For InCuI4 (C2/m), the pressure is sought at which the lattice parameter c comes to 7.0610 Å (within 0.0200 Å). Calculations with r2SCAN+D3(BJ) in GPAW 26.7.0 were used for this. Apart from 0, 2, 4 and 8 GPa, no settings are accessible to the runs.

At 0 GPa, a value of 7.1116 Å is obtained. The value so far is too high. Since pressure usually shortens the lattice parameters, the next run uses 2 GPa, which gives 6.9895 Å. Neither 0 GPa nor 2 GPa gives a result within tolerance, although the target of 7.0610 Å lies between them and no setting exists in between. The nearer of the two is 0 GPa, at 7.1116 Å. Interpolating linearly, the target would be reached at about 0.8 GPa.